Using UPET 0.3.1 at the PET-MAD-S 1.6 level, I search for the strain along [001] under uniaxial stress that brings the density of ZrHf3N2 (Amm2) to 11.771 g/cm³, with a tolerance of 0.020 g/cm³. Calculations were feasible at -2.4, -1.2, 0, +1.2 and +2.4 % and at no other setting.

At 0 %, the first calculation yields 11.705 g/cm³.

At this point my result was too low. It is known that stretching a crystal usually lowers its density, so the next setting I chose was −1.2 %, and it yielded 11.784 g/cm³.

This matches the target of 11.771 g/cm³ within the tolerance, so I stopped the search after two runs.